Searching crystals that contain tin for a wanted isotopically pure lattice thermal conductivity at 300 K

The task is to pick, from 11 crystals that contain tin, one with an isotopically pure lattice thermal conductivity at 300 K of 23.7 W/(m K), allowing 0.9 W/(m K) either way. The isotopically pure lattice thermal conductivity at 300 K of each candidate is calculated with PBEsol in the unnamed plane-wave code, one at a time. We do not need to calculate the mean atomic mass, because it is already known for all candidates, and the table lists it.

```
candidate,structure,mean atomic mass (u)
GeSnO4,I4_1md,42.56
Cd2GeSnAs4,I-4,89.48
Zn2SnO4,Imma,44.78
SiSn3O8,Cmmm,42.68
CdSnAsP,I2_12_12_1,84.25
MgAg2SnTe4,I-42m,108.64
SiGeSn2O8,Cmmm,38.84
MgAg2SnSe4,I-42m,84.33
HfGe2SnO8,I-4,47.54
ZnSnAs2,P-4m2,83.48
SnPb3Te4,C2/m,156.34
```

Our choice was guided by earlier results for crystals that contain tin, which show that those with a higher mean atomic mass mostly have a lower isotopically pure lattice thermal conductivity at 300 K. First we calculate Zn2SnO4, which gives 12.5 W/(m K). This is too low, so we next take a crystal with a lower mean atomic mass: SiGeSn2O8, whose mean atomic mass is 38.84 u. It gives 25.9 W/(m K). That is too high. The next candidate should have a higher mean atomic mass, so we choose SiSn3O8, with 42.68 u, and obtain 23.7 W/(m K). This crystal is therefore the one we set out to find, with 23.7 W/(m K) as the target, and no further candidates needed checking.